We want the strain along [001] under uniaxial stress at which SrSnO3 (cubic perovskite) has a volume per atom of 13.994 Å³, with a tolerance of 0.020 Å³. Each run is a PBE calculation in VASP. For this question, the set of allowed settings is fixed: -2, -1, 0, +1 and +2 %.

Starting at 0 %, the calculation gives 13.905 Å³. The next run uses +1 % and gives 13.985 Å³. This choice follows from two facts: the value so far is too low, and stretching a crystal usually gives it more volume. No further runs are needed, because this value is within the tolerance. In total, the search took two runs.